The aim is to identify which of 11 point defects in crystals that contain phosphorus has a substitution energy of -1.24 eV, to within 0.10 eV. The substitution energy is calculated with PET-OMAD-S in UPET 0.3.1, one candidate at a time.

Previous calculations have established the distance to the site's neighbours of each candidate. The table below presents these values.

| candidate | crystal structure | defect | mean distance to neighbours (Å) |
|---|---|---|---|
| BaAl2P2 | P6_3/mmc | As-doped, cell of 30 atoms | 2.53 |
| Al2Ga2AsPN2 | P2 | C-doped, cell of 32 atoms | 1.99 |
| MoP2 | Cmc2_1 | Zr-doped, cell of 36 atoms | 2.57 |
| Be3P2 | Ia-3 | Al-doped, cell of 40 atoms | 2.32 |
| Hf3Si3P8 | Imm2 | Ta-doped, cell of 28 atoms | 2.50 |
| In3AsP2 | P-3m1 | C-doped, cell of 24 atoms | 2.46 |
| AlGa2P3 | P3m1 | Sn-doped, cell of 24 atoms | 2.50 |
| Al4AsP3 | Amm2 | Pb-doped, cell of 32 atoms | 2.63 |
| RuP3 | P-1 | Sn-doped, cell of 48 atoms | 2.43 |
| Zn3Sn2PbP6 | P-4m2 | Se-doped, cell of 24 atoms | 2.61 |
| InP | rock salt | S-doped, cell of 32 atoms | 2.76 |

Among point defects in crystals that contain phosphorus, a larger distance to the site's neighbours has generally been found to accompany a lower substitution energy in earlier results. The selection of candidates is guided accordingly.

Starting with Al-doped Be3P2, the calculated substitution energy is 0.11 eV.

The result is above the target, which points to a crystal with a larger distance to the site's neighbours. For As-doped BaAl2P2, with a distance to the site's neighbours of 2.53 Å, the value obtained is 0.13 eV.

This departs from the rule of thumb: the result for As-doped BaAl2P2 lies further from the target, so factors other than the distance to the site's neighbours must also play a part. To lower the result, a candidate with a larger distance to the site's neighbours is selected, namely S-doped InP (2.76 Å). It yields -1.30 eV.

This crystal is therefore the one that was sought, and the search ends after three runs.